This search looks among 15 crystals of three elements for one whose mean nearest-neighbour distance is 2.746 Å within 0.030 Å, calculating candidates one by one with PET-OMat-S in UPET 0.3.1. The following table collects the mean atomic mass, which is known in advance for all candidates.

| candidate | structure | mean atomic mass (u) |
|---|---|---|
| RuSiS4 | Cmmm | 42.90 |
| Sc7AlN8 | R-3m | 28.36 |
| PtSnSe4 | Imma | 104.95 |
| NiPtRh2 | P3m1 | 114.90 |
| CoNiPt2 | Cmmm | 126.95 |
| VFeO3 | R32 | 30.96 |
| Pb5Te2S3 | I-4m2 | 138.74 |
| Ga2NiSe4 | I-42m | 73.43 |
| LaNi3Pb2 | P6/mmm | 121.56 |
| Zn2TeSe | P-4m2 | 84.33 |
| TaNbN2 | P-6 | 75.47 |
| Si2PbC3 | Imm2 | 49.90 |
| FePd2Pt | Pmmm | 115.94 |
| HfMoN2 | P-3m1 | 75.61 |
| Ti5C2N3 | P-6m2 | 30.54 |

Earlier results for crystals of three elements show that those with a higher mean atomic mass mostly have a larger mean nearest-neighbour distance, and this guided the choice of candidates.

1. For the first candidate, TaNbN2, the calculation gives 2.088 Å.
2. To raise the result, we choose a crystal with a higher mean atomic mass, Pb5Te2S3 at 138.74 u, which gives 2.962 Å.
3. A straight line through the last two results puts the target at a mean atomic mass of about 123.10 u. Of the remaining candidates, LaNi3Pb2 comes closest (121.56 u), and it gives 2.763 Å.

This is the crystal that was sought, and the search ends here.